### Which of the crystals that contain tantalum meets a target mean nearest-neighbour distance

Here we search 12 crystals that contain tantalum for a mean nearest-neighbour distance of 2.108 Å, to within 0.030 Å. Each candidate is calculated in turn with SevenNet-l3i5, using SevenNet 0.13.0. Already known for all candidates is the mean atomic mass, listed below.

| candidate | structure | mean atomic mass (u) |
|---|---|---|
| Ta4AlTe8 | F-43m | 136.3 |
| HfTa2C3 | C2/m | 96.1 |
| Ta9FeCoS6 | P-6 | 113.9 |
| Ta2As3 | C2/m | 117.3 |
| Ba3Ti2TaO9 | Cmmm | 55.5 |
| ScTaFe2 | Heusler | 84.4 |
| TaMoC2 | P-6m2 | 75.2 |
| ScTaO4 | P-4m2 | 48.3 |
| Ta2Si | I4/mcm | 130.0 |
| TaB2 | P6/mmm | 67.5 |
| Ta3NbC4 | Pm-3m | 85.5 |
| Ta2Se5 | Cmmm | 108.1 |

Among crystals that contain tantalum, a higher mean atomic mass has mostly gone with a larger mean nearest-neighbour distance in earlier results. That is used here to pick candidates.

Candidate one is TaMoC2, and it gives 2.227 Å.

That is too high, so a crystal with a lower mean atomic mass is next: Ba3Ti2TaO9, whose mean atomic mass is 55.5 u. It gives 2.181 Å.

Above target. Next is ScTaO4, chosen for its lower mean atomic mass (48.3 u), and it gives 2.023 Å.

Result: no crystal found. The expected mean atomic mass is somewhere between 48.3 u and 55.5 u, going by the data so far and the rule used to pick candidates. No untried candidate lies in that interval. For reference, the closest value came from Ba3Ti2TaO9: 2.181 Å.